Searching elemental crystals for a given elastic constant C11

Question: which of 12 elemental crystals has an elastic constant C11 of 1016 GPa, within 20 GPa? We calculate the elastic constant C11 with optB88-vdW in SIESTA, one candidate at a time. From earlier calculations, the volume per atom of each candidate is already known:

```
candidate,structure,volume per atom (Å³)
Te,Pm-3m,33.60
Au,bcc,17.91
Li,fcc,19.73
Mg,fcc,22.78
Cd,R-3m,22.30
Te,P3_121,34.29
Pm,fcc,33.09
C,diamond,5.85
Fe,bcc,11.28
Ir,fcc,14.67
La,fcc,35.87
Na,bcc,35.64
```

Among elemental crystals, a larger volume per atom has mostly gone with a lower elastic constant C11 in earlier results, so the search uses that. The first run, for Ir, gives 526 GPa. Since that is too low, we pick a crystal with a smaller volume per atom, namely C at 5.85 Å³. It gives 1018 GPa. This crystal meets the condition, and the search ends here.